### Matching a target volume per atom within crystals of four elements

This search covers 11 crystals of four elements. The target volume per atom is 10.23 Å³, within 0.50 Å³. Candidates are calculated one after the other with r2SCAN+SOC in the unnamed code.

Each candidate's mean atomic mass is already available:

\begin{tabular}{lr}
\hline
candidate & mean atomic mass (u) \\
\hline
Hf2TiCN2 (I4/mmm) & 74.1 \\
La2BeSb2Te (P-6m2) & 109.7 \\
AgAuPdSn2 (P3m1) & 129.7 \\
Cu2ZnSnSe4 (I-42m) & 78.4 \\
ScIn2BN4 (P3m1) & 42.7 \\
VMo2SiC4 (P3m1) & 39.9 \\
ScAl2BN4 (P3m1) & 20.7 \\
Ta3Mo3C4N2 (P2) & 75.6 \\
ZrMo2CN2 (P3m1) & 53.9 \\
Sr2TiSnO6 (Fm-3m) & 43.8 \\
SrCuTeF (P4/nmm) & 74.4 \\
\hline
\end{tabular}

For crystals of four elements, earlier results link mean atomic mass and volume per atom. A higher mean atomic mass mostly comes with a larger volume per atom. The choice below follows this. The search starts with AgAuPdSn2. Result: 20.54 Å³. The result is too high. Next is a crystal with a lower mean atomic mass: Cu2ZnSnSe4, with 78.4 u. It gives 23.10 Å³. Cu2ZnSnSe4 moved the value away from the target, against the rule of thumb. The mean atomic mass alone does not decide the result. The search continues. As the result was too high, VMo2SiC4 followed, with a lower mean atomic mass of 39.9 u. It gave 11.85 Å³. The last result is too high, so the search moves to a lower mean atomic mass. ScAl2BN4 (20.7 u) gives 10.31 Å³. This crystal meets the target. The search is complete.